The aim is to find which of 9 crystals of space group I-4 that contain tellurium has a band gap of 1.1 eV, within 0.1 eV. The band gap is calculated for one candidate at a time with GLLB-SC in GPAW 26.7.0. All structures had previously been relaxed with PBE. For each candidate, the mean atomic mass is available in advance:

<table>
<tr><th>candidate</th><th>mean atomic mass (u)</th></tr>
<tr><td>Ga2CdTe4</td><td>109</td></tr>
<tr><td>Mg2ZnHgTe4</td><td>103</td></tr>
<tr><td>Zn4TeSe2S</td><td>72</td></tr>
<tr><td>MgZnCdHgTe4</td><td>114</td></tr>
<tr><td>Ga2HgTe4</td><td>121</td></tr>
<tr><td>Al2CdTe4</td><td>97</td></tr>
<tr><td>MgZnCd2Te4</td><td>103</td></tr>
<tr><td>ZnIn2Te4</td><td>115</td></tr>
<tr><td>ZnCd2HgTe4</td><td>125</td></tr>
</table>

The candidates are crystals of space group I-4 that contain tellurium. For such crystals of space group I-4 that contain tellurium, earlier results link a higher mean atomic mass with a smaller band gap in most cases. The choice relies on this link.

The search starts with ZnCd2HgTe4, which gives 0.7 eV. The value falls short of the target, so the search moves to a lower mean atomic mass. ZnIn2Te4, at 115 u, gives 1.5 eV. On a linear estimate, the target corresponds to a mean atomic mass of about 120 u. Among the candidates not yet tried, Ga2HgTe4 is closest with 121 u. Its result is 1.2 eV. This crystal is the one that was looked for, and the search ends here.